At which share of Se replaced by S does the mean nearest-neighbour distance of ScSbTeSe2 (single layer) reach 2.7600 Å, within 0.0070 Å? Calculations with PET-MAD-S 1.6 in UPET 0.3.1 are used to find out. Runs can be done only at 0, 25, 50, 75 and 100 %, and at no other settings.

The first run, at 100 %, gives 2.6841 Å.

Run one used an extreme setting, and its value was too low. That leaves settings on one side only, and 75 % comes next, giving 2.6901 Å.

Still not far enough, although the direction was right. At 25 %, the result is 2.7426 Å.

The last two runs, joined by a straight line, suggest about 8 %. At 0 %, the nearest setting on offer, the result is 2.7795 Å.

This one has no exact answer. 0 % and 25 % sit next to each other and their results enclose 2.7600 Å, but both are outside the tolerance. 25 % gives the closest value, 2.7426 Å. Drawing a straight line between the two results, the target would be reached at around 13 %.

The table below lists every run described above, in the order in which it was made.

| share replaced (%) | mean nearest-neighbour distance (Å) |
|---|---|
| 100 | 2.6841 |
| 75 | 2.6901 |
| 25 | 2.7426 |
| 0 | 2.7795 |